This part of the data set looks for a crystal among 11 crystals that contain rhenium whose net spin moment per atom is 0.329 μB, to within 0.010 μB. Candidates are calculated one after the other with PBE in Quantum ESPRESSO.

Values of the density of states near the Fermi level for all candidates, taken from earlier calculations, appear in the following table.

| candidate | DOS within 0.2 eV of the Fermi level (states/eV per atom) |
|---|---|
| Sr2MnReBi4 (I-4m2) | 0.6 |
| Sr2ZnReO6 (Fm-3m) | 0.4 |
| FeNiPtRe (Pmmm) | 1.3 |
| CoRePb2O6 (I4/m) | 0.5 |
| Ba2MnReSb4 (I-4m2) | 0.6 |
| FeCuRe2 (Pmm2) | 0.8 |
| Sr2MnRePb4 (I-4m2) | 0.8 |
| BaSrMgReO6 (F-43m) | 0.4 |
| Sr2MgReO6 (Fm-3m) | 0.4 |
| Ba2InReO6 (Fm-3m) | 0.4 |
| FeCoNiRe (Pmmm) | 1.3 |

For crystals that contain rhenium, earlier results show that the density of states near the Fermi level and the net spin moment per atom mostly rise together, with a higher density of states near the Fermi level usually meaning a larger net spin moment per atom. This pattern guided which candidates were tried. Calculating CoRePb2O6 first yields a net spin moment per atom of 0.213 μB. The value falls short, so FeCuRe2 is calculated next, as its density of states near the Fermi level of 0.8 states/eV per atom is higher. This gives 0.376 μB. Since the value lies above the target, the search moves to a lower density of states near the Fermi level and takes Sr2MnReBi4 (0.6 states/eV per atom), which yields 0.328 μB. This crystal is therefore the one the search was looking for, found after three runs.